### How I found the biaxial strain in the (0001) plane for a chosen density in NiS (NiAs type)

The question is at which biaxial strain in the (0001) plane the density of NiS (NiAs type) reaches 5.86 g/cm³, within 0.01 g/cm³. I answered it with r2SCAN calculations in VASP. The only settings I can do runs at are -2.25, -1.5, -0.75 and 0 %.

My first run was at 0 %, which gives 5.73 g/cm³. So far the value is too low. We know that stretching a crystal usually lowers its density, so the next setting I tried was -1.5 %. It gave 5.82 g/cm³. The straight line through the last two results hits the target around -2.17 %. The closest setting is -2.25 %, and that gives 5.86 g/cm³. That meets the target within the tolerance, after three runs.